We search 12 crystals of four elements for one with a mean nearest-neighbour distance of 2.23 Å, within 0.03 Å. One candidate at a time is calculated with PBE in GPAW 26.7.0.

For every candidate, the mean atomic mass is already known. It is listed in the table below.

```
candidate     structure  mean atomic mass (u)
Ga2InSbAs2         P3m1                 87.64
CoNiSi2Ge2       P4/mmm                 53.18
Si2CSO               Cc                 23.25
SrLi3AlTe4        P-43m                 71.76
AlAgSeS      I2_12_12_1                 61.47
Ni2Ir2SiGe        P-6m2                100.42
Li2Mg3As2Te      P4/mmm                 45.53
HfTi2Pb3O9         Pmm2                 69.32
HfTa2NbSi4         Pmm2                 93.20
Sr2ZrGeO6         Fm-3m                 43.51
Ba3Zr2TiO9        P-3m1                 52.42
InFeAgPd          F-43m                 96.24
```

To decide which candidate to try, we use what is known about crystals of four elements. Earlier results show that those with a higher mean atomic mass mostly have a larger mean nearest-neighbour distance.

The first calculation is for HfTa2NbSi4 and gives 2.67 Å. To lower the result, we choose a lower mean atomic mass. The candidate AlAgSeS (61.47 u) gives 2.40 Å. Linear estimate from the last two results: mean atomic mass about 41.49 u. The nearest remaining candidate, Sr2ZrGeO6 at 43.51 u, gives 2.12 Å. From the last two results, a straight line points to a mean atomic mass near 50.57 u. Ba3Zr2TiO9 is nearest among those left, with 52.42 u, and gives 2.22 Å. The value is within the tolerance. This crystal is therefore the one sought, and the search ends after four runs.